Among 11 crystals of three elements, I searched for the one whose band gap is 2.83 eV, with a tolerance of 0.10 eV. I calculated the band gap for each candidate in turn using vdW-DF-C09 in SIESTA.

The table below lists the mean atomic mass of each candidate, which was already known.

```
candidate                  mean atomic mass (u)
TaSnSe4 (P2/m)                            102.6
CsMgF3 (cubic perovskite)                  42.8
Hf3Ge3N8 (R3)                              61.8
MgSnS3 (R3m)                               47.8
Ga2InP3 (R3)                               57.9
Mg2SeS (Cm)                                39.9
GeSnS2 (Cc)                                63.9
Mg10GeBi (C2)                              43.7
ZnIn2O4 (spinel)                           51.3
GaSbCl (P-3m1)                             75.6
Ga7As3P4 (R3m)                             59.8
```

Earlier results for crystals of three elements show that those with a higher mean atomic mass mostly have a smaller band gap. I used this to guide my choice.

The search started with GaSbCl, whose band gap turned out to be 0.00 eV. This was too low, so I chose a crystal with a lower mean atomic mass next: ZnIn2O4, whose mean atomic mass is 51.3 u. It gave 1.20 eV. To bring the result up, I went to Mg2SeS, which has a lower mean atomic mass (39.9 u). Its result was 2.84 eV. So this is the crystal I was searching for, and I stopped at this point.